**A search among crystals that contain zirconium for a target volume per atom**

This section searches 11 crystals that contain zirconium for one whose volume per atom equals 13.89 Å³, allowing a deviation of 0.20 Å³. Each candidate is calculated separately in the unnamed code with HSE06.

Each candidate is listed below together with its mean atomic mass, which is already known.

| candidate | structure | mean atomic mass (u) |
|---|---|---|
| ZrTiCu | P4/nmm | 68 |
| Zr4C3O | R-3m | 52 |
| Zr3Al3Ag2Pd | P-62m | 75 |
| ZrTiSi2Ge2 | F222 | 57 |
| Zr2Nb4C3 | P-3m1 | 66 |
| Ca3Zr2HfN6 | C2/m | 47 |
| Zr4CN2 | I4/mmm | 58 |
| ZrPb2 | P2_1/m | 169 |
| SrZrO3 | R-3c | 45 |
| Zr2Nb2CN3 | P4mm | 53 |
| ZrHf2N | Cmmm | 116 |

Among crystals that contain zirconium, a higher mean atomic mass has generally been found to accompany a larger volume per atom in earlier results. The selection of candidates is guided accordingly. The search begins with ZrTiCu, for which the calculation gives 17.46 Å³. Since the result exceeds the target, the next candidate is chosen with a lower mean atomic mass. This is SrZrO3, with a mean atomic mass of 45 u, and its calculation yields 13.85 Å³. As this value is within the tolerance of the target, the search is concluded, and this crystal is the one sought.